We look for a crystal with a minimum direct gap of 8.38 eV, give or take 0.20 eV, among 12 crystals of two elements. Each candidate is calculated in turn with PBE0@PBE in GPAW. All structures used here were first relaxed with PBE.

We start from the known mean atomic mass of each candidate, listed here.

| candidate | structure | mean atomic mass (u) |
|---|---|---|
| Si2Sn | C2/m | 58.3 |
| Na2Te | Pnma | 57.9 |
| SiO2 | P6_422 | 20.0 |
| BaO2 | I4/mmm | 56.4 |
| SiO2 | rutile | 20.0 |
| Lu2O3 | R-3 | 79.6 |
| CdF2 | fluorite | 50.1 |
| AlN | rock salt | 20.5 |
| CaS | rock salt | 36.1 |
| ZrO2 | fluorite | 41.1 |
| Au2S | Pn-3m | 142.0 |
| Li3Sb | P6_3/mmc | 35.6 |

In crystals of two elements, as earlier results show, the minimum direct gap mostly decreases as the mean atomic mass becomes higher. This served as our guide in the search.

The first candidate is AlN, and its minimum direct gap comes out as 7.43 eV.

Too low, so we move to a lower mean atomic mass. The candidate SiO2 (P6_422) has 20.0 u and gives 8.33 eV.

This crystal is the one the search was after. Finding it took two runs in total.